Screening crystals that contain molybdenum for a target density of states near the Fermi level

This search identifies, among 13 crystals that contain molybdenum, a crystal whose density of states near the Fermi level equals 0.61 states/eV per atom within 0.03 states/eV per atom, calculating one candidate at a time (r2SCAN, VASP 6.6.1). Geometries come from an earlier relaxation with rev-vdW-DF2.

Known values of mean atomic mass for all candidates are given below.

```
candidate           mean atomic mass (u)
MoAsI (P-6m2)                         99
TaMoTe2Se2 (P3m1)                    115
TaMoS4 (P-6m2)                        68
VMoTeSe3 (P3m1)                       85
WMoBi2I2 (P-6m2)                     159
ReMoS4 (P-6m2)                        68
PtMoS4 (P-6m2)                        70
TiMoTe4 (P-6m2)                      109
MoSnSe4 (P2/m)                        88
MoSnTe4 (P3m1)                       121
PtMoTe4 (P2/m)                       134
PtMo2Te4Se2 (P3m1)                   117
TiMoTe4 (P-3m1)                      109
```

The choice is guided by earlier results for crystals that contain molybdenum: those with a higher mean atomic mass mostly have a higher density of states near the Fermi level.

The calculation begins with TiMoTe4 (P-6m2) and yields 0.23 states/eV per atom.

This is too low, so a crystal with a higher mean atomic mass follows: WMoBi2I2 (159 u), giving 1.06 states/eV per atom.

Linear estimation suggests a mean atomic mass of about 132 u. Among those left, PtMoTe4 (134 u) is closest, with a result of 0.61 states/eV per atom.

With this result, the crystal matching 0.61 states/eV per atom is found.